### Finding the strain along [001] under uniaxial stress that gives Mn2N (Pbcn) a chosen volume per atom

Here we search for the strain along [001] under uniaxial stress that gives Mn2N (Pbcn) a volume per atom of 9.852 Å³, to within 0.010 Å³. The calculations are done with PET-OMat-S, using UPET. Only the following settings are open to us for calculations: -1.2, 0, +1.2 and +2.4 %. Any answer must come from one of these.

The search starts at 0 %, where the result is 9.784 Å³.

The value so far is too low. We know that stretching a crystal usually gives it more volume, so the next setting should lie on the side this points to. We try +1.2 %, which gives 9.847 Å³. This is within the tolerance, so we stop. In total the search needed two runs.